For Si2GeO6 (C222), the biaxial strain in the (100) plane that gives a mean nearest-neighbour distance of 1.6363 Å, within 0.0006 Å, is sought here with PET-OMat-S+D3(BJ) in UPET. The accessible settings are limited to 0, +1.2, +2.4 and +3.6 %, and no intermediate values can be run.

At 0 %, the first run gives 1.6328 Å.

Physically, stretching a crystal usually moves its atoms apart. The value so far being too low, the next run uses +1.2 % and produces 1.6363 Å. The search is complete, since this value is within the tolerance.